The aim is to find the number of layers at which the band gap of ZrSe2 (CdI2 type) reaches 0.21 eV within 0.01 eV. Each run uses PBE+D3(BJ) in GPAW. Only the settings 1, 2, 3 and 4 layers are available for calculation.

Starting at 1 layer, the result is 0.38 eV. At the starting setting, which lies at one end of the range, the value came out too high. All remaining candidates lie on one side of this setting. Of these, 2 layers was run next. Its result is 0.27 eV. The last step went the right way but not far enough. The next run, further on at 4 layers, gives 0.19 eV. The target lies between the results at 2 layers and 4 layers. The next run is at 3 layers, between the two, and gives 0.22 eV. This result matches the target of 0.21 eV within the tolerance. The search ends here, after four runs.

The following table gives every run described above, in the order of execution.

```json
[
  {"layers": 1, "band gap (eV)": 0.38},
  {"layers": 2, "band gap (eV)": 0.27},
  {"layers": 4, "band gap (eV)": 0.19},
  {"layers": 3, "band gap (eV)": 0.22}
]
```